The target is a mean nearest-neighbour distance of 2.323 Å for Co3PtSi3Ge (Pm), with a tolerance of 0.001 Å. We vary the biaxial strain in the (001) plane and calculate each setting with PBE in the unnamed code. For this question the available settings are -1.2, 0, +1.2 and +2.4 %. Intermediate values cannot be run.

At 0 %, the first calculation gives 2.315 Å. The result so far is too low, and stretching a crystal usually moves its atoms apart. On that basis the search continues with +2.4 %, which returns 2.327 Å. A straight line through the last two runs reaches the target at about +1.6 %. The nearest available setting is +1.2 %, which gives 2.321 Å. No setting reaches the target of 2.323 Å within the tolerance. The neighbouring settings +1.2 % and +2.4 % give results on either side of it, but neither is close enough. The closest is +1.2 %, with 2.321 Å. A straight line between the two results reaches the target at about +1.6 %.